## Searching crystals of space group P4/nmm that contain oxygen for a target elastic constant C13

Which of 8 crystals of space group P4/nmm that contain oxygen reaches an elastic constant C13 of 67.85 GPa within 1.00 GPa? I address this with PBEsol calculations in the unnamed code, one candidate after another. The table gives the formation energy of every candidate, as obtained in earlier calculations.

| candidate | formation energy (eV/atom) |
|---|---|
| BaSrHfTiO6 | −3.3013 |
| KLaHfO4 | −3.1295 |
| KLaZrO4 | −3.1043 |
| LaCrSbO | −1.5568 |
| ThSeO | −2.9796 |
| KLaMoO4 | −2.4245 |
| BaSrHfSnO6 | −2.8528 |
| LaCrPO | −1.9006 |

Earlier results for crystals of space group P4/nmm that contain oxygen show that those with a higher formation energy mostly have a lower elastic constant C13. I use this trend to guide the choice of the next candidate. For the first candidate, ThSeO, the calculation gives 96.39 GPa. Since the value is too high, the next candidate should have a higher formation energy. I take LaCrSbO (−1.5568 eV/atom), which yields 57.86 GPa. Following a straight line through the last two results, the target should lie near a formation energy of −1.9257 eV/atom. The closest remaining candidate, LaCrPO at −1.9006 eV/atom, gives 68.43 GPa. LaCrPO reaches the target with 68.43 GPa, after three runs in total.